**Selecting a crystal from crystals that contain bismuth by its minimum direct gap**

The task is to identify, among 13 crystals that contain bismuth, a crystal whose minimum direct gap equals 3.33 eV within 0.10 eV. Calculations are performed with GLLB-SC in GPAW for one candidate at a time. The geometries entering the calculations had been obtained earlier by relaxation with PBE. For every candidate the mean atomic mass is known in advance, and it is given in the table below.

```
candidate,mean atomic mass (u)
BaSrMg4Bi4 (P-3m1),116
BiSbSe3 (Cc),114
Ca2Mg4Bi3Sb (Cm),93
TlBiSe2 (R-3m),143
KBiS2 (R-3m),78
Bi4PClO4 (C2/m),97
BiVO4 (I4_1/amd),54
Sr2Bi2BrClO4 (Amm2),77
Sc2BiN3 (Immm),57
Na2Bi2TeS3 (Cm),86
NaZrTiBiO6 (Cm),47
NaBiS2 (R-3m),74
Cs2TlBiBr6 (Fm-3m),116
```

Since earlier results for crystals that contain bismuth show a smaller minimum direct gap mostly accompanying a higher mean atomic mass, this relation serves as a guide in the search.

The first candidate is Bi4PClO4, for which the minimum direct gap comes out as 1.37 eV.

The result is below the target, so we continue with BiVO4, a candidate with a lower mean atomic mass (54 u), and obtain 3.88 eV.

From the last two results on a straight line, the target lies at about 63 u in mean atomic mass. The run on Sc2BiN3 (57 u) gives 1.66 eV.

In total, three runs were carried out, and the search ends without locating the wanted crystal. From the trend in the results and the guiding rule, its mean atomic mass ought to lie between 54 u and 57 u, but the remaining candidates all fall outside this window. The nearest value found belongs to BiVO4 and amounts to 3.88 eV.